# Determination of the pressure that gave PbSe (rock salt) the wanted density

For PbSe (rock salt), the pressure was sought at which the density equalled 8.381 g/cm³ to within 0.030 g/cm³. All runs used r2SCAN in GPAW. Runs were possible only at 0, 1, 2 and 4 GPa.

A first calculation at 0 GPa returned 8.092 g/cm³. Because pressure raises the density, and because the value so far was too low, the search continued with 1 GPa. This run gave 8.243 g/cm³. A straight-line estimate through the last two results gave roughly 1.9 GPa. Rounded to the nearest available setting, 2 GPa, this yielded 8.386 g/cm³. The result met the target of 8.381 g/cm³ within the tolerance, so no further runs were made.